# Searching crystals that contain oxygen for a chosen elastic constant C11

The task: find, among 12 crystals that contain oxygen, a crystal whose elastic constant C11 is 260 GPa, within 10 GPa. Each candidate gets its own vdW-DF-cx calculation in SIESTA. Previous calculations supply the volume per atom for all candidates, which the table shows.

```
candidate    structure  volume per atom (Å³)
Ba3PbO           Pm-3m                 32.19
CuScO2            R-3m                 12.71
Pb4Bi2O         I4/mmm                 29.39
LiBiSO          P4/nmm                 16.66
ZnO        zinc blende                 12.07
TiPbSO2         P4/mmm                 15.24
HfO2          P4_2/nmc                 11.04
BaCaNb2O6        Fm-3m                 13.26
TiO2          fluorite                  9.22
KLaSn2O6        P4/mmm                 13.85
Cu3AgO2           R-3m                 14.07
TiO2            rutile                 10.45
```

For crystals that contain oxygen, earlier results link a larger volume per atom to a lower elastic constant C11 in most cases. We let this steer the search.

For Cu3AgO2, our first candidate, the elastic constant C11 is 113 GPa.

We need a higher value, so we choose TiO2 (fluorite), with a smaller volume per atom of 9.22 Å³. Its result is 622 GPa.

A linear estimate from the last two results points to a volume per atom of about 12.67 Å³. We take CuScO2, at 12.71 Å³ the closest remaining candidate, and obtain 214 GPa.

We fit a straight line to the last two results and read off a volume per atom of about 12.32 Å³. Next is ZnO, whose volume per atom of 12.07 Å³ is closest. It gives 198 GPa.

Contrary to the rule of thumb, ZnO takes us further from the target. Clearly, the volume per atom is not all that counts. Since the value lies below the target, we move to a smaller volume per atom and take TiO2 (rutile), at 10.45 Å³. It yields 259 GPa.

So this is the crystal we want. The search takes five runs in total.